Which biaxial strain in the (0001) plane gives WMoS4 (P-6m2) a mean nearest-neighbour distance of 2.419 Å, to a tolerance of 0.002 Å? Runs with PBE+D3(BJ) in GPAW settle the question. Runs can be performed only at -2.4, -1.2, 0, +1.2 and +2.4 %.

At 0 %, the starting point, the result is 2.403 Å. The value so far is too low. Since stretching a crystal usually moves its atoms apart, the next setting is +2.4 %, which gives 2.420 Å. That result lies within the tolerance, and the search is complete. The runs, interpolated, put exactly 2.419 Å at a setting of about +2.26 %.